The volume per atom of MgS (rock salt) should come to 17.79 Å³, within 0.03 Å³. Calculations in SIESTA with PBE show at which strain along [110] under uniaxial stress this happens. Runs are possible only at -3, -1.5, 0, +1.5 and +3 %.

A run at 0 % opens the search with 18.13 Å³.
Because stretching a crystal usually gives it more volume, a value that is too high calls for a step toward −1.5 %. That run yields 17.97 Å³.
The linear estimate from the last two runs is about −3.2 %. We run at −3 %, the closest available setting, and get 17.80 Å³.
The value falls within the tolerance. No further run is needed.